**Finding the strain along [110] under uniaxial stress that gives ZnS (zinc blende) a set minimum direct gap**

Target: a minimum direct gap of 3.539 eV for ZnS (zinc blende), within 0.009 eV. Calculations with GLLB-SC in GPAW 26.7.0 search over strain along [110] under uniaxial stress. The geometries come from an earlier relaxation with r2SCAN. Runs can be made at 0, +1, +2 and +3 % and at no other settings.

At 0 %, the result is 3.653 eV. The first run used the extreme setting and gave a value that is too high, so only settings on one side remain. The next is +1 %, which gives 3.594 eV. A linear estimate from the last two runs puts the target near +1.9 %. The closest setting, +2 %, yields 3.534 eV. This is within tolerance of the target, 3.539 eV, and the search ends after three runs.